Search over strain along [001] under uniaxial stress for VWN2 (Amm2). Target volume per atom: 9.36 Å³ within 0.01 Å³. Each run is a PBEsol calculation in VASP 6.6.1. Calculations can be done for -1.5, 0, +1.5 and +3 % and for no other settings.

The search starts at 0 %, which gives 9.27 Å³. The value so far is too low. It is known that stretching a crystal usually gives it more volume. So the next setting is +3 %. It gives 9.45 Å³. By a straight line through the last two results, the target lies near +1.5 %. +1.5 % is the closest setting available. It yields 9.36 Å³. The value is within the tolerance. The target was 9.36 Å³. Runs made: three runs.